The task is to find, among 9 crystals of two elements, a crystal whose transverse speed of sound is 2.901 km/s, within 0.050 km/s. Each candidate is calculated in turn with BLYP+D3(BJ) as implemented in SIESTA. Values of the volume per atom are already available for all candidates from earlier calculations and are summarized in the following table.

| candidate | structure | volume per atom (Å³) |
|---|---|---|
| HgTe | P3_221 | 28.674 |
| Mg3Bi2 | P-3m1 | 26.840 |
| MgTe | rock salt | 25.255 |
| Mg2Si | antifluorite | 20.307 |
| Sr2Si | antifluorite | 35.514 |
| Mg3Sb2 | P-3m1 | 24.982 |
| ZnTe | P6_222 | 25.161 |
| Ba2Si | antifluorite | 41.799 |
| Mg3As2 | P-3m1 | 20.180 |

Earlier results for crystals of two elements show a tendency for the transverse speed of sound to be lower when the volume per atom is larger. This is used to guide the selection.

1. The first candidate is Mg3Bi2, with a transverse speed of sound of 1.822 km/s.
2. Because this is too low, the search moves to Mg3As2, a crystal with a smaller volume per atom of 20.180 Å³. Its result is 2.973 km/s.
3. A linear estimate from the last two results places the target near a volume per atom of 20.597 Å³. The closest remaining candidate is Mg2Si (20.307 Å³), which yields 5.089 km/s.
4. The result for Mg2Si moved away from the target, against the rule of thumb, so the volume per atom is not all that counts. The search continues. Since the result is too high, the next candidate should have a larger volume per atom. We choose MgTe, with 25.255 Å³, and obtain 2.871 km/s.

No further crystals need to be examined, since this one meets the target within the tolerance.